Calculations with r2SCAN in the unnamed code are used to find the share of Sr replaced by Ca at which the lattice parameter b of Sr2LiPt (Cm) equals 4.2905 Å to within 0.0090 Å. Calculations are restricted to the settings 0, 33.3, 50, 83.3 and 100 %.

The initial calculation is made at 83.3 % and returns 4.2722 Å.

The value falls short of the target. To establish which way to go, a run at 50 % follows. It gives 4.3149 Å. Outcome: no setting found. The results for the neighbouring settings 50 % and 83.3 % enclose the target, 4.2905 Å, but each lies outside the tolerance. Of the two, 83.3 % comes closest with 4.2722 Å, and interpolating linearly gives the target at roughly 69 %.